**Looking through crystals of three elements for a wanted elastic constant C13**

Which of 12 crystals of three elements has an elastic constant C13 of 65.85 GPa, within 4.00 GPa? The elastic constant C13 is calculated with PBE in VASP, one candidate at a time. Volume per atom for each candidate, from earlier calculations:

\begin{tabular}{lr}
\hline
candidate & volume per atom (Å³) \\
\hline
CaZnO2 (P-6m2) & 14.40 \\
ScGaO3 (R32) & 11.06 \\
Al5Ni2Cu3 (P4/mmm) & 12.86 \\
Zn5Te3Se2 (R3m) & 27.14 \\
Al3Ni2Rh (P-3m1) & 12.69 \\
Nb2CO (P3m1) & 13.80 \\
AlBAs2 (P3m1) & 18.65 \\
GaAlP2 (P-4m2) & 20.87 \\
CaMg2Bi2 (P-3m1) & 30.80 \\
Ga2In3P5 (I-4m2) & 24.12 \\
KLuS2 (R-3m) & 25.17 \\
K2IBr (P4/mmm) & 37.03 \\
\hline
\end{tabular}

Past results for crystals of three elements: where the volume per atom is larger, the elastic constant C13 is mostly lower. Choosing candidates on that basis.

Began with Al3Ni2Rh and got 96.51 GPa.

Too high, so next a crystal with a larger volume per atom: AlBAs2 (volume per atom 18.65 Å³), which gives 34.10 GPa.

The last two results, joined by a straight line, meet the target at a volume per atom of about 15.62 Å³. Of the remaining crystals, CaZnO2 (14.40 Å³) is closest. It gives 64.68 GPa.

This crystal meets the target of 65.85 GPa. Search ended after three runs.